Target: a mean nearest-neighbour distance of 2.832 Å ± 0.001 Å for PtSn4 (Ccce), by adjusting the biaxial strain in the (001) plane. Calculations: PET-OMat-S, UPET. The calculations can be run at 0, +0.5, +1 and +1.5 % and at no other settings.

The first run, at +1.5 %, gives 2.838 Å. So far the result is too high. It is known that stretching a crystal usually moves its atoms apart, so +0.5 % is the next setting to try. It gives 2.826 Å.

A straight line through the last two runs reaches the target at about +1.00 %. The nearest available setting is +1 %, which gives 2.832 Å. With this result inside the tolerance, the search is complete.